The question is at which pressure the band gap of Bi2SO2 (Pnnm) reaches 1.213 eV, within 0.050 eV. I answer it with mBEEF calculations in VASP. I can run the calculations at 0, 4, 8, 12 and 16 GPa and at no other settings.

I start at 0 GPa and get 1.337 eV. The first run was made at an extreme of the available settings, and the value obtained was too high. Only the settings on one side therefore remain, and 4 GPa is taken next. It gives 1.087 eV. Although 1.213 eV falls between the results for the neighbouring settings 0 GPa and 4 GPa, neither of them comes within the tolerance, so the search ends without a match. Of the two, 0 GPa comes closest with 1.337 eV, and interpolating linearly between them puts the target near 2.0 GPa.